# Crystals that contain tin screened for a target formation energy

The question addressed here is which of 15 crystals that contain tin reaches a formation energy of -1.737 eV/atom, with a tolerance of 0.100 eV/atom. It is answered by calculating the formation energy with MACE-MPA-0 in MACE, candidate by candidate.

The following table lists the volume per atom of the candidates, taken from previous calculations.

```
candidate	structure	volume per atom (Å³)
Ge2Sn2TeO	P4mm	23.594
Mg4SiGeSn2O12	R3	10.390
Al4SiSnO10	Amm2	10.387
Zr2AuRhSn2	R3m	22.256
Si5GeSnC5	P3m1	12.737
Sn2Pb2TeSeS2	Pmm2	30.070
Ge13Sn3	Cm	25.520
BaNa2SnO4	P-6m2	18.157
HfSn3O8	P2	12.350
Mg4Si3SnN8	P3m1	11.959
LaTiSnO6	I-4	13.944
TaRuSn2O6	Pmm2	13.600
Ba4Ti3SnO12	R3m	13.734
LaSn2O6	I-42m	14.816
In4Sn3Pb	I-42m	28.751
```

The search is guided by earlier results for crystals that contain tin: in these, a larger volume per atom is mostly accompanied by a higher formation energy.

The first candidate is Sn2Pb2TeSeS2, whose formation energy comes out as -0.428 eV/atom. Too high, so Zr2AuRhSn2 is tried next, with a smaller volume per atom of 22.256 Å³. Its result is -0.675 eV/atom. That is too high, so the next candidate has a smaller volume per atom: LaSn2O6, at 14.816 Å³. It gives -2.023 eV/atom. The straight line defined by the last two results meets the target at a volume per atom of approximately 16.395 Å³. The next calculation is therefore for BaNa2SnO4, whose volume per atom of 18.157 Å³ is the closest available, and it gives -1.779 eV/atom. This is close enough to the target of -1.737 eV/atom, and the search concludes with this crystal after four runs.